Which of 10 crystals of space group Amm2 had a density of 4.6 g/cm³, within 0.4 g/cm³? The density was calculated for one candidate at a time with PBEsol in VASP 6.6.1. The mean atomic mass was already known for every candidate, as the table below lists.

```
candidate,mean atomic mass (u)
HfNbSi4,64
Ta3NbO10,57
YAlInN3,45
Eu2Rh4Si3As,87
IrRu4W,130
La3Ga2InPt3,140
ZnHg3Te4,147
Ta2SiS,106
Mg6SnP,37
HfTaN2,97
```

This rule held for crystals of space group Amm2 in earlier results: those with a higher mean atomic mass mostly had a higher density. It shaped the order of the search.

1. The first candidate was Eu2Rh4Si3As, with a density of 8.7 g/cm³.
2. That was too high, so the next candidate had a lower mean atomic mass: YAlInN3, with 45 u. It gave 6.1 g/cm³.
3. Too high, and the search moved to a lower mean atomic mass, choosing Mg6SnP (37 u), which gave 2.8 g/cm³.

Here the trail went cold. The wanted crystal, going by the results and the rule that had shaped the search, needed a mean atomic mass between 37 u and 45 u. Every candidate still waiting to be tried fell outside those bounds. Of all the crystals computed, YAlInN3's value of 6.1 g/cm³ had been the closest.